**How the mean nearest-neighbour distance of GaInN2 (Pmc2_1) depends on strain along [010] under uniaxial stress**

The question is at which strain along [010] under uniaxial stress the mean nearest-neighbour distance of GaInN2 (Pmc2_1) reaches 1.9995 Å, within 0.0005 Å. I answered it with PET-MAD-S 1.6 calculations in UPET 0.3.1. At the moment the only settings I can compute are -1.5, -0.75, 0, +0.75 and +1.5 %.

At 0 %, the first result is 2.0004 Å. The current value is too high. The relevant fact here is that stretching a crystal usually moves its atoms apart. Following it, the next setting is −0.75 %. That run gives 1.9979 Å. Between the neighbouring settings −0.75 % and 0 %, the result passes through 1.9995 Å. Neither of them lands within the tolerance, though. 0 % comes closest, with 2.0004 Å. If the result changed linearly between them, the target would sit at roughly −0.27 %.